### Finding the biaxial strain in the (001) plane that gives CoNi3Pt2Si6 (P4mm) its target volume per atom

At which biaxial strain in the (001) plane does the volume per atom of CoNi3Pt2Si6 (P4mm) hit 12.592 Å³, within 0.020 Å³? We find out by running PBEsol calculations in CP2K. For this study, runs are limited to -1, -0.5, 0, +0.5 and +1 %, with nothing in between.

We start at +0.5 % and get 12.555 Å³. So far the result is too low. We know that stretching a crystal usually gives it more volume, so that points to +1 % as the next setting. It gives 12.644 Å³. Between +0.5 % and +1 % the result crosses 12.592 Å³, but there is no setting in between, and neither end is close enough. We report +0.5 %, which gives 12.555 Å³. A linear estimate places the target near +0.71 %.